The question for Cd2SeS (R3m) is at which biaxial strain in the (0001) plane its density reaches 5.136 g/cm³, within 0.008 g/cm³. I am answering it with PBEsol calculations in GPAW. I can only run calculations at the following settings: 0, +1, +2 and +3 %.

My first calculation was at +1 %. The result is 5.252 g/cm³. The value so far was too high. Since stretching a crystal usually lowers its density, I moved to +2 %, on the side this points to, and obtained 5.196 g/cm³. The linear estimate from the last two runs is about +3.1 %. At +3 %, the nearest setting I can use, the result is 5.140 g/cm³. Since this is within the tolerance, no further runs were needed.